This search looks for the pressure at which the mean nearest-neighbour distance of Si3SnC4 (P-43m) equals 1.902 Å, with a tolerance of 0.002 Å. The calculations are done with PBEsol in VASP 6.6.1. Only the settings 0, 4, 8 and 12 GPa can be computed.

At 0 GPa, the starting point, the result is 1.939 Å.

It is established that pressure usually brings the atoms closer together. With the value so far too high, the search continues at 8 GPa. The result is 1.914 Å.

A straight line through the last two runs reaches the target at about 11.8 GPa. The nearest available setting is 12 GPa, which gives 1.903 Å.

The search ends here, after three runs. The result is within the tolerance.

For reference, the runs are tabulated below in the sequence in which they were carried out.

| pressure (GPa) | mean nearest-neighbour distance (Å) |
|---|---|
| 0 | 1.939 |
| 8 | 1.914 |
| 12 | 1.903 |